The aim is to find the biaxial strain in the (001) plane at which Cs2TeCl6 (Fm-3m) has a volume per atom of 31.5 Å³, to within 0.1 Å³. I use PET-MAD-S 1.6+D3(BJ) in UPET 0.3.1. Available settings: -1, 0, +1 and +2 %. Calculations at other settings are not possible.

I start at −1 % and obtain 31.0 Å³. So far the result is too low. Because stretching a crystal usually gives it more volume, the next run used 0 %. It gives 31.3 Å³. Fitting a straight line to the last two runs, I expect the target near +0.7 %. The run at +1 %, the nearest option, gives 31.6 Å³. This meets the target within the tolerance, which ends the search after three runs.